The mean nearest-neighbour distance of 9 crystals that contain indium is calculated one by one with PBEsol in VASP 6.6.1 until one comes to 3.2425 Å within 0.0400 Å.

The candidates and their mean atomic masses, known in advance:

```
candidate     structure  mean atomic mass (u)
Al3Ga2In3P8          Cm                 50.79
AlGaIn2Sn8P4      P-6m2                 87.50
Sc3In2BN6          P3m1                 38.28
In5As2P3             Cm                 81.69
Ga3InO6              R3                 42.00
Cs2InCuBr6       P4/mmm                 92.36
In3Sn             Fm-3m                115.79
MgIn2Pb        P6_3/mmc                115.29
AlIn2Sb3             Cm                103.65
```

In earlier results for crystals that contain indium, those whose mean atomic mass is higher mostly have a larger mean nearest-neighbour distance. The selection follows this rule, restricted to crystals that contain indium.

Starting with MgIn2Pb, the calculated mean nearest-neighbour distance is 3.0878 Å. Too low: the search moves to a higher mean atomic mass, choosing In3Sn (115.79 u). The result is 3.2336 Å. This crystal is the one sought, and the search ends after two runs.